Finding the pressure that gives Ti3Al (P6_3/mmc) a chosen volume per atom

We seek the pressure at which Ti3Al (P6_3/mmc) has a volume per atom of 15.53 Å³, to within 0.03 Å³, and we use PET-OMAD-S in UPET 0.3.1 to find it. The calculations cover only the settings 0, 1.5, 3 and 4.5 GPa.

The search opens with a run at 0 GPa. It yields 16.13 Å³.

So far the value is too high. Given that pressure lowers the volume per atom, the search turns to 1.5 GPa, where the calculation yields 15.91 Å³.

From a linear estimate through the last two points, the target lies at about 4.1 GPa. At 4.5 GPa, the closest available setting, the calculation gives 15.52 Å³.

Here the result reaches the target of 15.53 Å³ within the tolerance, and the search ends.